For SiGe (zinc blende), the question is at which biaxial strain in the (001) plane the minimum direct gap reaches 1.75 eV, within 0.02 eV. Calculations with PBE in FLEUR MaX-R8.1 answer it one run at a time. The atomic positions and cell shapes come from an earlier relaxation with PBEsol, a different method from the one used for the values themselves. The calculations can only be carried out at a fixed set of settings, namely -1, -0.5, 0, +0.5 and +1 %.

We begin at 0 %, which gives 1.70 eV. The value is below the target, but from one run we cannot yet tell which way the setting should change. A second run at −0.5 % gives 1.74 eV. The target of 1.75 eV has now been reached closely enough, and the search finishes after two runs.